For V3Sb2 (R-3m), we seek the share of Sb replaced by Bi that yields a density of 9.08 g/cm³ to within 0.10 g/cm³, by means of PBEsol calculations in GPAW 26.7.0. No settings other than 0, 25, 50, 75 and 100 % were included in the calculations.

An initial run at 100 % yields 10.22 g/cm³. With the extreme setting yielding an excessive value in the first run, the remaining candidates all lie on a single side. The subsequent calculation at 75 % returns 9.66 g/cm³.

The last two runs, joined by a straight line, indicate a setting of about 49 %. The nearest available choice is 50 %, returning 9.06 g/cm³. The target is reproduced within the tolerance, and the search terminates at this point.